### Locating the share of S replaced by O at which CaS (rock salt) attains a required longitudinal speed of sound

The aim here is to find the share of S replaced by O for which CaS (rock salt) has a longitudinal speed of sound of 6.60 km/s, to within 0.07 km/s. Calculations were carried out with VASP at the PBEsol level. Runs are available at 0, 25, 75 and 100 % and at no other settings.

We began at 100 %, which yields 8.07 km/s. Since the first run was made at an extreme setting and the value obtained was too high, the remaining settings all lie on one side. Of these, 75 % is the next, and it gives 7.50 km/s. The last two values, joined by a straight line, point to about 36 %. Since 25 % is the closest available setting, it was used next and gives 6.85 km/s. A linear estimate based on the last two points places the target near 6 %. We therefore ran at 0 %, the closest setting available, and obtained 6.63 km/s. This meets the target within the tolerance, and the search is therefore complete.

A full record of the runs, in the order in which they were made, is given below.

| share replaced (%) | longitudinal speed of sound (km/s) |
|---|---|
| 100 | 8.07 |
| 75 | 7.50 |
| 25 | 6.85 |
| 0 | 6.63 |